Search among 13 crystals that contain rhodium for one with a maximum zone-centre phonon frequency without LO shift of 183.1 cm⁻¹, with a tolerance of 10.0 cm⁻¹. The maximum zone-centre phonon frequency without LO shift of each candidate is calculated in turn, with PET-OMat-S in UPET.

Earlier calculations already give the volume per atom of every candidate, listed below.

| candidate | structure | volume per atom (Å³) |
|---|---|---|
| TiRh3 | Cu3Au type | 14.23 |
| Fe2NiRh | P4/mmm | 12.51 |
| CoRh | WC type | 12.71 |
| CoCuRhMo | I-4m2 | 12.95 |
| TiRh | CsCl type | 14.99 |
| Ag3Rh | P-6m2 | 16.69 |
| ZrRh | CsCl type | 17.88 |
| Mn4RhIr3Si4 | Pm | 13.96 |
| Rh2B | Pnnm | 12.10 |
| AlCo2Rh | Immm | 12.40 |
| Ti2MnRh | P4/mmm | 14.00 |
| Al3NiRhIr | P4mm | 13.11 |
| Ti3Rh | Cu3Au type | 15.97 |

Among crystals that contain rhodium, a larger volume per atom has mostly gone with a lower maximum zone-centre phonon frequency without LO shift in earlier results, so the choice is made with that in mind. First candidate: Al3NiRhIr, with a maximum zone-centre phonon frequency without LO shift of 392.9 cm⁻¹. Above target, so the next pick is Ti3Rh, whose volume per atom, 15.97 Å³, is larger. Result: 291.8 cm⁻¹. With the value too high, ZrRh comes next for its larger volume per atom of 17.88 Å³, and it gives 158.1 cm⁻¹. With the value too low, Ag3Rh comes next for its smaller volume per atom of 16.69 Å³, and it gives 189.2 cm⁻¹. This is the crystal we were looking for, so the search stops here.